Which of 13 crystals that contain ruthenium reaches a degree of spin polarisation near the Fermi level of 50.82 % within 2.00 %? We answer this by calculating each candidate in turn with r2SCAN in VASP.

The following table collects the mean nearest-neighbour distance of the candidates, taken from earlier calculations.

\begin{tabular}{lrr}
\hline
candidate & structure & mean nearest-neighbour distance (Å) \\
\hline
SrCaRu2O6 & I-42m & 2.06 \\
Sr2RuSnO6 & P4/mmm & 2.16 \\
BaCaRu2O6 & I-42m & 2.11 \\
KRu2BiO6 & Imm2 & 2.07 \\
La2InRuO6 & I4/m & 2.13 \\
BaSrRu2O6 & P4/mmm & 2.15 \\
RuPbO3 & cubic perovskite & 2.14 \\
FeRu7 & Fm-3m & 2.67 \\
Hf2Ru3N5 & I4/mmm & 2.14 \\
La2AlRuO6 & P4/mmm & 2.06 \\
Ca2ZrRuO6 & P4/mmm & 2.14 \\
Co6PdRu & Pmm2 & 2.43 \\
FeRuBi2O6 & R3 & 2.08 \\
\hline
\end{tabular}

Among crystals that contain ruthenium, a larger mean nearest-neighbour distance mostly goes with a lower degree of spin polarisation near the Fermi level, according to earlier results. The search uses this to pick the next candidate.

The first candidate is La2AlRuO6, and its degree of spin polarisation near the Fermi level comes out as 68.01 %. Since the value lies above the target, we choose a larger mean nearest-neighbour distance and calculate Sr2RuSnO6 (2.16 Å), which gives 91.85 %. Sr2RuSnO6 breaks the rule of thumb, since its result moves away from the target. Other factors besides the mean nearest-neighbour distance matter, so the search continues. Since the value lies above the target, we choose a larger mean nearest-neighbour distance and calculate Co6PdRu (2.43 Å), which gives 52.64 %. It is the crystal the search is after, so no further candidate is checked.